## Finding the number of layers that sets the minimum direct gap of Ga2TeSe (R3m)

We look for the number of layers at which Ga2TeSe (R3m) has a minimum direct gap of 0.9 eV. A deviation of up to 0.1 eV is accepted. Each run is an HSE06@PBE calculation with GPAW 26.7.0. Before these calculations, all structures had been relaxed with PBE+D3(BJ). Only the settings 1, 2, 3 and 4 layers are available for runs.

Starting point: 2 layers. This gives 1.6 eV.
This is too high. One run does not show which way to go, so we try 4 layers next. It gives 0.9 eV.
This value is close enough to the target of 0.9 eV. The search took two runs.